The search described here concerns the biaxial strain in the (0001) plane at which the refractive index of HfS2 (CdI2 type) attains 3.061, allowing a deviation of 0.005. It relies on calculations with PBE+D3(BJ), run in VASP 6.6.1. The set of permitted settings comprises -1.5, -1, -0.5 and 0 % and nothing beyond these.

The first run, at 0 %, gives 3.006.

The search began at the edge of the range of settings, where the computed value proved too low. All remaining candidates lie on a single side, and among them -1 % is examined next, with a result of 3.063.

With this result the target of 3.061 is met within the tolerance, and the search is complete.

Interpolating between the calculated points, the target of exactly 3.061 would be reached at approximately -0.965 %.